The question addressed was at what pressure the mean nearest-neighbour distance of Ga4As3P (P3m1) would be 2.4567 Å, with a tolerance of 0.0030 Å. It was answered by a series of GFN1-xTB calculations in tblite. No settings other than 0, 1.5, 3, 4.5 and 6 GPa could be used for the runs.

A first calculation was carried out at 4.5 GPa and gave 2.4216 Å.

The current value was too low, and because pressure usually brings the atoms closer together, the search turned to the side this implied. At 1.5 GPa the result was 2.4547 Å. The search was completed at 1.5 GPa, where the value of 2.4547 Å met the target.